### Finding the strain along [0001] under uniaxial stress that gives BeO (wurtzite) a desired minimum direct gap

For BeO (wurtzite), the strain along [0001] under uniaxial stress is sought at which its minimum direct gap comes to 10.31 eV, within 0.02 eV, by means of G0W0@PBE calculations performed with ABINIT 10.8.3. Structural relaxation had been performed earlier with PBEsol, and the resulting crystal structures were used as they were. Calculations are available only at -3, -1.5, 0, +1.5 and +3 %, so the answer can be given only in terms of these settings.

The search begins at +3 %, where the calculation yields 9.98 eV. With the first run at one end of the range producing a value that was too low, only settings lying on one side were left to examine. Of these, +1.5 % came next, and the result was 10.18 eV. A linear estimate from the two latest runs gives about +0.5 % for the target, and the nearest available setting, 0 %, produces 10.32 eV. The result is thus within the tolerance, which concludes the search after three runs.